The question for this entry: at which share of P replaced by As does the band gap of Al3Ga2InP6 (Cm) reach 1.12 eV, within 0.03 eV? We answer it with PBEsol calculations in the unnamed code. Runs are possible only at 0, 33.3, 66.7, 83.3 and 100 %.

Our first setting is 100 %. It gives 0.81 eV.

The first run sat at one end of the available range and came out too low, so only settings on one side remain. The next run uses 83.3 % and gives 0.97 eV.

A straight line through the last two runs reaches the target at about 68 %. The nearest setting we can use is 66.7 %, and it gives 1.12 eV.

This is close enough to the target of 1.12 eV, and the search stops after three runs.